### Setting the minimum direct gap of Si4Ge5Sn (Cm) through the strain along [001] under uniaxial stress

Calculations with GFN1-xTB in tblite 0.8.0 are used to find at which strain along [001] under uniaxial stress the minimum direct gap of Si4Ge5Sn (Cm) comes to 0.65 eV, within 0.01 eV. Only the settings 0, +1.5, +3 and +4.5 % can be used.

We start at +4.5 %. The result is 0.54 eV. The starting setting was at the edge of the range, and its value is too low. So the search can only move one way. Next is +3 %, with a result of 0.63 eV. We go further in the same direction, to +1.5 %. The result is 0.68 eV. Between +1.5 % and +3 % there is no further setting to try. Their results enclose 0.65 eV, yet neither is within the tolerance. The closer one is +3 %, at 0.63 eV. A linear estimate places the target near +2.4 %.

The following table gives every run in sequence.

| strain (%) | minimum direct gap (eV) |
|---|---|
| 4.5 | 0.54 |
| 3 | 0.63 |
| 1.5 | 0.68 |